**Screening of crystals of three elements for minimum direct gap**

The search seeks, among 13 crystals of three elements, one with a minimum direct gap of 1.948 eV to within 0.080 eV, calculating each candidate in turn with vdW-DF-cx in SIESTA.

The candidates, with their known mean atomic mass:

```
candidate  structure  mean atomic mass (u)
Al3As2P        I-4m2                    44
ScInN2          R-3m                    47
Tl3AsS3          R3m                   112
NaNbSe2     P6_3/mmc                    68
WMo3S8            Cm                    61
ScGaN2          R-3m                    36
Sr2HN           R-3m                    48
TiAl2Ru        F-43m                    51
GaInSe2       P6_3mc                    86
K2PtF6         P-3m1                    43
WSiO5           I4mm                    42
MgZn3S4         P3m1                    44
HfWO5           I4mm                    63
```

The choice is guided by earlier results for crystals of three elements, in which the minimum direct gap is mostly smaller where the mean atomic mass is higher.

The first calculation, of TiAl2Ru, yields 0.490 eV.

Too low, so the search turns to a lower mean atomic mass, choosing WSiO5 (42 u), which gives 1.704 eV.

Since the value is too low, ScGaN2 follows, with its lower mean atomic mass of 36 u. The result is 2.776 eV.

No untried candidate has a mean atomic mass between 36 u and 42 u, the interval in which the sought crystal is expected to lie according to the results so far and the rule guiding the search. The search therefore closed with WSiO5 as the closest case, at 1.704 eV.